Finding the pressure for a set density in Ti4O5 (I4/m)

Runs with PBE in Quantum ESPRESSO determine the pressure at which Ti4O5 (I4/m) has a density of 5.04 g/cm³, within 0.01 g/cm³. Only the settings 0, 3, 6 and 12 GPa are available for this search.

At 0 GPa, the first calculation gives 4.91 g/cm³.

So far the result is too low, and pressure raises the density. The next run therefore uses 6 GPa and yields 5.04 g/cm³.

This lies within the tolerance, so the search stops here.